Finding the strain along [001] under uniaxial stress at which W2MoSi6 (Fmmm) reaches a target density

Using VASP 6.6.1 with PBEsol, we search for the strain along [001] under uniaxial stress that gives W2MoSi6 (Fmmm) a density of 8.660 g/cm³, accepting any result within 0.010 g/cm³ of this value. The setup permits computations at -1.5, -0.75, 0, +0.75 and +1.5 %, and no further settings are included in the series.

The first run, at +0.75 %, gives 8.686 g/cm³. As the current result is too high and stretching a crystal usually lowers its density, the search continues on the side this indicates, with +1.5 %. That run gives 8.638 g/cm³. Between the neighbouring settings +0.75 % and +1.5 % the result passes the target of 8.660 g/cm³, but neither lies within the tolerance, so no setting is found. The nearest is +1.5 %, which gives 8.638 g/cm³. A linear interpolation between the two results reaches the target at roughly +1.16 %.